This section finds the share of Ti replaced by Sn that gives BaTiO3 (R3m) a volume per atom of 13.476 Å³, within 0.060 Å³. All runs used MACE-MPA-0 as implemented in MACE. Only 0, 25, 50, 75 and 100 % are available as settings for the runs.

The run at 75 % gives 14.225 Å³. The value exceeds the target. A second run at 100 % gives 14.650 Å³. A straight line through the last two runs points to about 31 %. The run at 25 %, the nearest setting, gives 13.734 Å³. From a straight line through the last two results, the target lies at about 4 %. At 0 %, the closest setting, the value is 13.483 Å³. The search stops here, since the result matches 13.476 Å³ within the tolerance.